# The lattice parameter c of Zn4Te3Se (R3m) as a function of the share of Te replaced by S

This search aims to find the share of Te replaced by S at which Zn4Te3Se (R3m) attains a lattice parameter c of 13.55 Å, to within 0.07 Å, using Stillinger-Weber calculations in LAMMPS 22 Jul 2025. Only the settings 0, 16.7, 50, 83.3 and 100 % were available for the calculations, and any answer must be drawn from them.

A first calculation at 16.7 % gives 13.90 Å.

Since the value is too high and one point gives no direction, we try 50 % next, which yields 13.51 Å.

This lies within the tolerance, so the search ends here.